**Finding the pressure at which HfTiS4 (P-4m2) reaches a wanted lattice parameter c**

For HfTiS4 (P-4m2), we ask which pressure gives a lattice parameter c of 6.0857 Å, with a tolerance of 0.0200 Å, and answer it with PBE runs in the unnamed code. Runs can be performed at 0, 4, 8, 12 and 16 GPa, but not at any intermediate setting.

Starting at 0 GPa, we obtain 6.3014 Å. Given that pressure usually shortens the lattice parameters, we step from a result that is too high to 4 GPa. There we find 6.1869 Å.

A linear estimate from the last two results points to about 7.5 GPa, so we run at 8 GPa and obtain 6.0996 Å. The result falls within the tolerance, and no further runs are needed.